We calculate the minimum direct gap of 10 crystals that contain indium one by one with HSE06@PBE in GPAW 26.7.0 until one reaches 1.88 eV within 0.09 eV. The crystal structures come from an earlier relaxation with r2SCAN. For all candidates, the mean atomic mass is known in advance, as the following table shows.

```
candidate        mean atomic mass (u)
K3InCl6 (Fm-3m)                    44
AlInAsP (Pmm2)                     62
In3AsP2 (P3m1)                     80
AlGaIn2P4 (Cm)                     56
InBr (Cmcm)                        97
InAlN2 (P-6m2)                     42
InCdS2Br (C2/m)                    74
InBi3Te5Se (Cm)                   146
Al5InN6 (P3m1)                     28
GaInO3 (R32)                       47
```

Among crystals that contain indium, a higher mean atomic mass mostly goes with a smaller minimum direct gap, according to earlier results. The search uses this to pick the next candidate.

Our first calculation, for K3InCl6, gives a minimum direct gap of 5.11 eV. Since the result is too high, the next candidate has a higher mean atomic mass. We choose InBi3Te5Se (146 u) and obtain 1.14 eV. This is too low, so we turn to a crystal with a lower mean atomic mass: InBr, with 97 u, which gives 1.88 eV. With this value within the tolerance, the search has found its crystal after three runs.